This exercise finds the biaxial strain in the (010) plane giving Al3GaO6 (Cm) a mean nearest-neighbour distance of 1.769 Å, within 0.002 Å. All runs are PET-MAD-S 1.6 calculations in UPET 0.3.1. The calculations can be set up for the following settings and no others: -4.5, -3, -1.5 and 0 %.

The first run, at -1.5 %, gives 1.783 Å.

The value so far is too high. Since stretching a crystal usually moves its atoms apart, the next run uses -3 %. It gives 1.769 Å.

This meets the target of 1.769 Å within the tolerance, and the search stops.